**Films that contain tin: picking one by its electron affinity**

Among 10 films that contain tin, we want the one that reaches an electron affinity of 3.95 eV, within 0.07 eV. We compute the electron affinity with PBEsol in Quantum ESPRESSO 7.5, one crystal after another.

We know the mean nearest-neighbour distance of every candidate from earlier calculations. The table shows them.

| candidate | crystal structure | film | mean nearest-neighbour distance (Å) |
|---|---|---|---|
| SnTe(001) | rock salt | 15.7 Å | 3.0236 |
| ZnSnTeC(11-20) | R3m | 3.8 Å | 2.1712 |
| SnO2(0001) | P3_221 | 6.3 Å | 1.9780 |
| Rb2SnBr6(111) | Fm-3m | 6.1 Å | 2.8168 |
| Cu2SnS3(010) | Cc | 17.1 Å | 2.2800 |
| Mg2Sn(111) | antifluorite | 3.9 Å | 2.8589 |
| ZnSnP2(110) | I-42d | 7.9 Å | 2.3748 |
| TlSn2SbO6(010) | Amm2 | 8.6 Å | 2.0509 |
| CdCu2SnO4(010) | C2/m | 6.5 Å | 1.9047 |
| HfSnO4(010) | P2_1/c | 4.8 Å | 1.9756 |

Among films that contain tin, a larger mean nearest-neighbour distance mostly goes with a smaller electron affinity, judging by earlier results. That guides our choice here.

Our first calculation, for HfSnO4(010), gives an electron affinity of 5.41 eV.

Too high. We move to a larger mean nearest-neighbour distance and take Rb2SnBr6(111), whose mean nearest-neighbour distance is 2.8168 Å. It gives 4.70 eV.

That lands too high. We choose SnTe(001), which has a larger mean nearest-neighbour distance of 3.0236 Å, and get 3.91 eV.

Here we find it: this is the crystal we are after.